The goal is a crystal with an elastic constant C13 of 100 GPa, within 2 GPa, from a pool of 10 crystals of three elements. Calculations with LDA, run in ABINIT, check the candidates one by one. The following table lists the mean nearest-neighbour distance of the candidates, known from earlier calculations.

| candidate | mean nearest-neighbour distance (Å) |
|---|---|
| Ta2PbO6 (P-31m) | 2.03 |
| Al3SbAs2 (I-4m2) | 2.48 |
| Al2SbAs (P-4m2) | 2.51 |
| GaAlN2 (R-3m) | 2.03 |
| In3As2P (I-4m2) | 2.57 |
| Al3As2P (I-4m2) | 2.40 |
| InAlN2 (R-3m) | 2.12 |
| ScAl2N3 (I-4m2) | 1.92 |
| ScAlN2 (R-3m) | 2.09 |
| LiBeSb (P4/nmm) | 2.60 |

A pattern from earlier results for crystals of three elements helps here: those whose mean nearest-neighbour distance is larger mostly have an elastic constant C13 that is lower.

For ScAlN2, the first candidate, the result is 103 GPa. That is too high, so the next candidate should have a larger mean nearest-neighbour distance: InAlN2, at 2.12 Å. It gives 101 GPa. That matches the target of 100 GPa within the tolerance, so the search ends with this crystal.